## Screening crystals of the NiAs type for a chosen lattice parameter a

I look among 10 crystals of the NiAs type for one with a lattice parameter a of 3.957 Å, to within 0.050 Å. Each candidate is calculated in turn with PBEsol in VASP. The mean atomic mass of each candidate, known before the search:

```
candidate  mean atomic mass (u)
AlIr                        110
TcN                          56
AlCo                         43
NbAs                         84
MoS                          64
AlRh                         65
AgRu                        104
CoBi                        134
VN                           32
LaI                         133
```

For crystals of the NiAs type, earlier results suggest that the lattice parameter a is mostly larger where the mean atomic mass is higher. I pick candidates on that basis.

Run 1 is TcN, giving 2.766 Å.

That is below the target. I move to a higher mean atomic mass and take CoBi (134 u), which gives 3.985 Å.

It matches 3.957 Å within the tolerance, so this is the crystal I wanted.